### Tuning the pressure of SiC (P6_3mc) by uniaxial strain along z

The task in this entry is to find the uniaxial strain along z at which the pressure of SiC (P6_3mc) comes to 4.9 GPa, with a tolerance of 0.3 GPa. I use PBE in the unnamed plane-wave code. For this question I am restricted to runs at -3, -2.25, -1.5 and −0.75 %.

The first run, at −1.5 %, gives 3.3 GPa. I next try −3 %, because the current value is too low and stretching a crystal lowers the pressure in it. The run gives 6.9 GPa. Drawing a straight line through the two latest results, I expect the target at roughly −2.17 %. The nearest setting I can use is −2.25 %. It gives 5.1 GPa. This result lies close enough to 4.9 GPa, and the search ends after three runs.